The search covers 13 films that contain aluminium, with the aim of finding an electron affinity of 4.52 eV (tolerance 0.10 eV). Candidates were calculated one after another with PBEsol in VASP 6.6.1.

The candidates and their band gaps, as obtained in earlier calculations, are as follows.

| candidate | crystal structure | film | band gap (eV) |
|---|---|---|---|
| Ga3AlN4(11-20) | P3m1 | 6.3 Å | 2.0 |
| AlBiO3(11-20) | R3c | 5.4 Å | 2.3 |
| AlBN2(11-20) | P3m1 | 5.7 Å | 2.3 |
| LiAlS2(11-20) | R3m | 7.5 Å | 2.5 |
| CaLaAlO4(100) | I4mm | 9.3 Å | 2.7 |
| Al3Ga2As4P(100) | I-4m2 | 6.0 Å | 0.2 |
| Al3Ga2As2P3(010) | Cm | 5.9 Å | 0.3 |
| Al5Sb2P3(100) | I-4m2 | 8.1 Å | 0.5 |
| AlGaIn2N4(11-20) | R3m | 5.0 Å | 0.5 |
| ScAlMgO4(11-20) | R3m | 8.1 Å | 3.7 |
| AlGaCu2O4(10-10) | P-3m1 | 5.0 Å | 1.0 |
| AlIn5As6(010) | Cm | 6.4 Å | 0.5 |
| AlAgO2(11-20) | R-3m | 5.8 Å | 1.5 |

Earlier results for films that contain aluminium show that those with a larger band gap mostly have a smaller electron affinity. This trend guided the choice of candidates.

Starting with AlGaCu2O4(10-10), the electron affinity comes out as 3.99 eV. The result is too low. The next candidate, AlGaIn2N4(11-20), has a smaller band gap (0.5 eV) and gives 4.52 eV. The result matches the target of 4.52 eV within the tolerance, so this is the crystal sought.